For ScGa2InO6 (R3), the question is which biaxial strain in the (0001) plane gives a strain normal to the plane of 0.7 %, to within 0.1 %. It is answered with PET-MAD-S 1.6 calculations in UPET 0.3.1. Calculations are restricted to -1.5, -0.75, +0.75 and +1.5 %, with no values in between.

At +0.75 %, the first result is -0.6 %.

-1.5 % is chosen next because the value is too low and a crystal that is stretched in a plane usually gets thinner across it. It gives 1.3 %.

Drawing a straight line through the last two results gives about -0.79 %, so the next run is at -0.75 %, the nearest setting. It gives 0.7 %.

That is close enough to 0.7 %, and the search finishes here.